Finding the biaxial strain in the (001) plane that gives InN (zinc blende) a chosen density

What biaxial strain in the (001) plane brings the density of InN (zinc blende) to 6.975 g/cm³? We accept anything within 0.006 g/cm³ and find it with PET-MAD-S 1.6 calculations in UPET 0.3.1. Keep in mind that runs are possible only at -2.4, -1.6, -0.8 and 0 %, and at no other setting.

Starting at 0 %, we get 6.860 g/cm³. The value so far is too low. We know that stretching a crystal usually lowers its density, so the next setting should be on the side this points to. That is -1.6 %, and it gives 6.935 g/cm³. Putting a straight line through the last two results puts the target at roughly -2.45 %. The closest setting is -2.4 %, and there we get 6.979 g/cm³. That is within the tolerance, and the search stops after three runs.